Runs with PET-MAD-S 1.6 in UPET 0.3.1 determine at which strain along [11-20] under uniaxial stress the volume per atom of Zr2SnC (P6_3/mmc) equals 18.078 Å³, within 0.010 Å³. We can run calculations only at -0.8, 0, +0.8 and +1.6 %.

The first run, at 0 %, gives 18.160 Å³. The value so far is too high. Since stretching a crystal usually gives it more volume, the search moves to -0.8 %, which gives 18.074 Å³. The target of 18.078 Å³ is met within the tolerance, so no further run is needed. Between the runs, exactly 18.078 Å³ corresponds to about -0.763 % by interpolation.